Among 15 crystals of two elements, we look for a minimum direct gap of 3.681 eV. Anything within 0.300 eV will do. The minimum direct gap comes from evGW0@r2SCAN calculations in VASP 6.6.1, done for one candidate after another. Before these calculations, each structure was relaxed with r2SCAN.

Each candidate's mean atomic mass is known in advance. The table gives it:

```
candidate  structure  mean atomic mass (u)
MgTe        P4_2/mnm                 75.95
AuP2          P2_1/c                 86.31
In2O3           C2/m                 55.53
BiO2            C2/c                 80.33
CaF2        fluorite                 26.02
GaN         wurtzite                 41.87
MgO        rock salt                 20.15
HfO2            Pnma                 70.16
Ga2O3           C2/m                 37.49
ZnTe        wurtzite                 96.49
ZnS              R3m                 48.72
HfO2          Pca2_1                 70.16
Ag2S            Cmcm                 82.60
SiO2          C222_1                 20.03
SiC           P6_3mc                 20.05
```

Among crystals of two elements, a higher mean atomic mass mostly goes with a smaller minimum direct gap. This guides our choice.

Our first calculation is for ZnTe. It gives 2.616 eV. To bring the value up, the next candidate has a lower mean atomic mass: AuP2 (86.31 u). The result is 0.432 eV. AuP2 did not behave as the rule of thumb predicts. Its result lies further from the target. So more than the mean atomic mass is at play. On to the next step. Since the value is too low, a crystal with a lower mean atomic mass is chosen next. This is In2O3, with 55.53 u, and it gives 2.458 eV. Fit a straight line to the last two points. The target falls at a mean atomic mass of roughly 36.95 u. We pick Ga2O3 (37.49 u), the nearest one left. We get 4.753 eV. A linear estimate from the last two results points to a mean atomic mass near 45.92 u. The closest remaining candidate is ZnS, with 48.72 u. Its result is 3.770 eV. This crystal is the one we were looking for.